Search of films that contain sulfur by electron affinity

Among 12 films that contain sulfur, which one has an electron affinity of 3.867 eV, within 0.090 eV? Calculations with PBEsol+D3 in SIESTA check one candidate at a time. Before these calculations, the structures were relaxed with PBEsol. We already have the band gap of each candidate from earlier calculations. They are listed below.

| candidate | crystal structure | film | band gap (eV) |
|---|---|---|---|
| ZnCd2SeS2(100) | I-4m2 | 6.1 Å | 1.778 |
| InAgS2(110) | I-42d | 4.1 Å | 2.169 |
| K2SBr2O5(11-20) | – | 12 Å, S at the surface | 3.045 |
| MgZn4S5(100) | I-4 | 12.8 Å | 1.706 |
| CuBiS2(100) | Pnma | 15.4 Å | 0.267 |
| La2SO2(11-20) | P-3m1 | 8.0 Å | 2.472 |
| Mg3ZnS4(11-20) | R-3m | 7.3 Å | 1.748 |
| MgCd3S4(010) | P2_1/m | 3.8 Å | 1.363 |
| CsLuS2(11-20) | P6_3/mmc | 3.9 Å | 2.924 |
| MgZnCd2S4(010) | Cm | 4.0 Å | 3.056 |
| LiAlS2(11-20) | P3m1 | 5.6 Å | 2.854 |
| Zn2CdSe2S(11-20) | P3m1 | 4.0 Å | 2.662 |

Earlier results for films that contain sulfur show that a larger band gap mostly goes with a smaller electron affinity. We use this to choose.

The first candidate is MgZn4S5(100). Its electron affinity comes out as 4.191 eV.

This is too high, so we need a larger band gap. InAgS2(110) has 2.169 eV. Its result is 3.913 eV.

This crystal fits. The search stops here.